**Finding the biaxial strain in its plane that gives HfSn2S6 (single layer) a chosen electron affinity**

At which biaxial strain in its plane does the electron affinity of HfSn2S6 (single layer) come to 5.702 eV, within 0.010 eV? Calculations with r2SCAN in GPAW answer this. Runs are available only at the following settings: 0, +1.2, +2.4 and +4.8 %.

The search starts at 0 %, which gives 5.569 eV. The search started at one end of the range of settings. That first value was too low, so the search has to head the other way. Trying +2.4 % gives 5.700 eV. The result lies within the tolerance, and the search is finished.